Which of 10 crystals that contain silicon has a band gap of 1.854 eV, within 0.200 eV? The band gap is calculated with HSE06 in VASP 6.6.1, one candidate at a time. The crystal structures were relaxed beforehand with PBE. For guidance, here is the known mean atomic mass of each candidate:

| candidate | structure | mean atomic mass (u) |
|---|---|---|
| Si3PbO8 | Cmmm | 35.0 |
| TiSiSn2O8 | Immm | 36.8 |
| Si5Ge3 | P3m1 | 44.8 |
| ZrSiN2O | Cm | 32.7 |
| Zr2SiGeO8 | I-4m2 | 34.3 |
| HfSi5N8 | I-4 | 30.8 |
| Si3Sn2C5 | P3m1 | 38.2 |
| NaAlSi2O6 | C2/c | 20.2 |
| SiGeN2O | P2_1 | 28.9 |
| Mg2TiSiO6 | R3 | 22.1 |

The choice is guided by earlier results. For crystals that contain silicon, a higher mean atomic mass mostly means a smaller band gap.

1. The first candidate is Si5Ge3. Its band gap comes out at 0.827 eV.
2. This is too low. The next candidate should have a lower mean atomic mass. Si3Sn2C5, at 38.2 u, gives 1.845 eV.

This crystal is the one we were looking for. The search ends after two runs.